At what biaxial strain in the (001) plane does the maximum zone-centre phonon frequency without LO shift of GaIn2P3 (I-4m2) reach 338.33 cm⁻¹, within 0.70 cm⁻¹? We answer this with calculations using SevenNet-0 in SevenNet 0.13.0. Only the following settings are available for runs: -3, -2, -1 and 0 %.

We begin at 0 % and obtain 324.40 cm⁻¹. An initial calculation at the limit of the range gave a value below the target. Only settings in one direction are therefore left, and -1 % follows with 329.11 cm⁻¹. The linear estimate from the last two runs is about -3.0 %. The nearest setting we can use is -3 %, and it yields 338.46 cm⁻¹. This result is close enough to the target of 338.33 cm⁻¹, and we stop here after three runs.

The table below lists every run described above, in the order in which it was carried out.

| strain (%) | max. phonon at Γ, no LO shift (cm⁻¹) |
|---|---|
| 0 | 324.40 |
| -1 | 329.11 |
| -3 | 338.46 |